# Which biaxial strain in the (110) plane gives MoSi2 (I4/mmm) the volume per atom we want

The question here is at which biaxial strain in the (110) plane the volume per atom of MoSi2 (I4/mmm) reaches 13.96 Å³, within 0.03 Å³. We answer it with PBE calculations in CP2K. The available settings are -1.5, -0.75, 0, +0.75 and +1.5 %, and no others can be run.

At 0 %, the first calculation gives 13.63 Å³.

We know that stretching a crystal usually gives it more volume. With the current value too low, that points toward +1.5 %, which comes out at 13.97 Å³.

The target of 13.96 Å³ is met within the tolerance, and the search ends here.

An interpolation between the runs puts exactly 13.96 Å³ at roughly +1.456 %.